## Finding the pressure that gives Cu3Au (Cu3Au type) a target density

For Cu3Au (Cu3Au type), the pressure giving a density of 12.73 g/cm³ within 0.06 g/cm³ is sought through MACE-MPA-0 calculations in MACE. Within this study, simulations are restricted to 0, 4, 8, 12 and 16 GPa.

At 16 GPa, the initial calculation yields 12.97 g/cm³. Because pressure raises the density, a result that is too high points to 8 GPa as the next setting. This run gives 12.46 g/cm³. Next comes 12 GPa, the setting closest to the linear estimate of about 12.2 GPa. It gives 12.73 g/cm³. This lies within the tolerance of the target, so the search ends after three runs.